Among 15 single layers that contain tellurium, we search for an in-plane Young's modulus of 66.0 N/m, with a tolerance of 0.9 N/m. The in-plane Young's modulus is calculated for one candidate after another, with PBEsol in the unnamed plane-wave code. For each candidate, the mean nearest-neighbour distance is already known from earlier calculations. The table shows these values.

| candidate | mean nearest-neighbour distance (Å) |
|---|---|
| HfTeSe | 2.72 |
| HfTiTe2SeS | 2.59 |
| Ga3In3TeSe2S3 | 2.51 |
| Ta2PdTe5 | 2.71 |
| GaInTeS | 2.56 |
| In2Bi2Te5Se | 2.92 |
| Ga5InTe2Se3S | 2.46 |
| Ga4In2Te2Se3S | 2.47 |
| Al5InTeSe3S2 | 2.42 |
| NbWTe4 | 2.73 |
| Fe2TeSe | 2.41 |
| Ga3In3Te2SeS3 | 2.52 |
| WTeSe | 2.59 |
| InTe | 2.80 |
| Ga2In2Te3Se | 2.65 |

For single layers that contain tellurium, earlier results show that the mean nearest-neighbour distance and the in-plane Young's modulus mostly move in opposite ways. So a larger mean nearest-neighbour distance points to a lower in-plane Young's modulus. I chose candidates with this in mind. First we calculate NbWTe4. It gives 58.9 N/m. Since the result is too low, we look for a smaller mean nearest-neighbour distance. Ga2In2Te3Se has 2.65 Å. Its result is 51.6 N/m. The result for Ga2In2Te3Se moved away from the target. This goes against the rule of thumb. So mean nearest-neighbour distance is not all that counts. We continue the search. Since the result is too low, we look for a smaller mean nearest-neighbour distance. Ga3In3Te2SeS3 has 2.52 Å. Its result is 59.9 N/m. We draw a straight line through the last two results. It meets the target at a mean nearest-neighbour distance of about 2.42 Å. The nearest remaining crystal is Al5InTeSe3S2 (2.42 Å). Its result is 66.1 N/m. This result is within the tolerance, so the search is over. This is the crystal we wanted.